### Finding the biaxial strain in the (001) plane that gives ZrTi2N3 (Immm) a target volume per atom

At what biaxial strain in the (001) plane does ZrTi2N3 (Immm) reach a volume per atom of 10.31 Å³, to within 0.02 Å³? To find out, we run r2SCAN calculations in VASP at several settings. Calculations are possible at -3, -2, -1 and 0 %, and at no other settings.

Our first setting is 0 %, which gives 10.46 Å³.

The result so far is too high. Since stretching a crystal usually gives it more volume, the next run moves to -1 %, which gives 10.32 Å³. The result falls within the tolerance, which completes the search.